Ti2PdPtSi2 (Pmn2_1): the strain along [001] under uniaxial stress that gives the wanted uniaxial stress

Calculations with PET-OMat-S in UPET are used to find the strain along [001] under uniaxial stress at which Ti2PdPtSi2 (Pmn2_1) has a uniaxial stress of 2.52 GPa, to within 0.60 GPa. Calculations are available for -2.4, -1.2, +1.2 and +2.4 % only.

A first run at -2.4 % gives -6.26 GPa. So far the value is too low. +1.2 % is tried next, since more stretching needs more tensile stress. It gives 2.79 GPa. With this, the tolerance is satisfied. In total, two runs were made.